For MnAl2O4 (spinel), we look for the biaxial strain in the (001) plane at which the volume per atom comes to 9.665 Å³, allowing a deviation of 0.010 Å³. Each run uses PBEsol in Quantum ESPRESSO. Calculations are available only at the following settings: -2.4, -1.6, -0.8 and 0 %.

A first calculation at 0 % returns 9.805 Å³. The value so far is too high. Because stretching a crystal usually gives it more volume, the next setting should lie on the side this indicates, so we try -0.8 %. It gives 9.737 Å³. The linear estimate from the last two runs is about -1.65 %. Taking the nearest setting, -1.6 %, we find 9.669 Å³. This is within the tolerance, so the search ends.